To identify the strain along [1-100] under uniaxial stress giving a minimum direct gap of 4.402 eV (tolerance 0.008 eV) for La2SO2 (P-3m1), we performed HSE06 calculations in Quantum ESPRESSO 7.5 at several settings. The crystal structures had previously been relaxed with r2SCAN. Runs are available at -3, -2, -1 and 0 % and at no other settings.

The initial setting of -3 % results in 4.287 eV. An undershoot at the very first run, which used the outermost setting, leaves a single direction open. Moving one step in that direction, to -2 %, gives 4.330 eV. From the last two runs, a linear estimate puts the target at approximately -0.3 %. At 0 %, the closest available setting, the value is 4.416 eV. The target therefore lies between the results at -2 % and 0 %, so -1 %, which lies between them, was tried next. It gives 4.376 eV. The search ends without a setting inside the tolerance. The results for -1 % and 0 %, which are neighbours in the list of available settings, bracket the target of 4.402 eV. The nearer result is that for 0 %, namely 4.416 eV, and a straight line between the two would meet the target at about -0.4 %.